Aim of this experiment: find the biaxial strain in the (0001) plane that brings the density of Hf4TaC2N3 (R-3m) to 13.828 g/cm³ (tolerance 0.020 g/cm³). Method: PBEsol, as implemented in VASP. The runs can only be carried out at the following settings: 0, +0.8, +1.6 and +2.4 %.

We start at 0 % and obtain 13.968 g/cm³.

Known from physics: stretching a crystal usually lowers its density. With the current value too high, the search moves to +0.8 % and obtains 13.835 g/cm³.

Since this value is within the tolerance, we stop here, after two runs.